Calculations with PET-OMat-S in UPET 0.3.1, done for one candidate at a time, are used to find which of 14 crystals of space group P3m1 has a c-axis lattice thermal conductivity at 300 K of 31 W/(m K), within 1 W/(m K). Listed below is the Debye temperature for each candidate, as found in earlier calculations.

```
candidate,elastic Debye temperature (K)
Mg2ZnCdTe4,180.9
ScAlN2,620.2
Al2InAsP2,373.9
AlGa2As2P,364.6
In2AsP,257.1
Mg2ZnCdSe4,226.8
Mg2ZnCdS4,298.6
Zn3Te2S,242.2
MgZn2SeS2,306.1
GaInP2,338.5
Ga2InAsP2,329.3
MgCd3Te2Se2,175.1
AlIn5As3P3,277.8
MgZn3Se4,260.3
```

Guiding the choice is a trend seen in earlier results for crystals of space group P3m1: a higher Debye temperature mostly goes with a higher c-axis lattice thermal conductivity at 300 K.

The first candidate is AlGa2As2P, with a c-axis lattice thermal conductivity at 300 K of 23 W/(m K). Too low. Moving to a higher Debye temperature, the next choice is Al2InAsP2 (373.9 K), which yields 19 W/(m K). Against the rule of thumb, Al2InAsP2 moved the result away from the target. Clearly the Debye temperature is not the only factor, and the search goes on. With the value below the target, ScAlN2 is tried next for its higher Debye temperature of 620.2 K. The result is 31 W/(m K). Since the result falls within the tolerance of the target, this crystal is the answer and the search ends.